Which of these 11 crystals that contain tellurium reaches an effective hole mass of 0.35 mₑ (within 0.01 mₑ)? We check one candidate after another with PBEsol calculations in Quantum ESPRESSO.

From previous calculations, we already know the band gap of every candidate. They are listed below.

| candidate | structure | band gap (eV) |
|---|---|---|
| Zn3Be2TeS4 | R3m | 1.382 |
| Ba2TeS | P4/mmm | 1.544 |
| MgZn3Te2Se2 | P3m1 | 0.698 |
| CaY2Te2Se2 | P2/m | 0.816 |
| Be3CdTe4 | Cm | 1.595 |
| CaY2Te3Se | Pm | 0.305 |
| Zn2TeSe | P3m1 | 0.450 |
| MgZn3Te4 | P-43m | 1.339 |
| ZnCdTe2 | P3m1 | 0.699 |
| Na2TeBr6 | Fm-3m | 1.657 |
| GaInTe5 | I-4 | 0.743 |

In earlier results for crystals that contain tellurium, the crystals with a larger effective hole mass were mostly the ones with a larger band gap, so we use the band gap to guide the search.

Starting with Ba2TeS, we get 0.37 mₑ. To bring the value down, we choose a crystal with a smaller band gap, namely Zn3Be2TeS4 (1.382 eV). The result is 0.35 mₑ. This is close enough to the target of 0.35 mₑ, so the search ends with this crystal after two runs.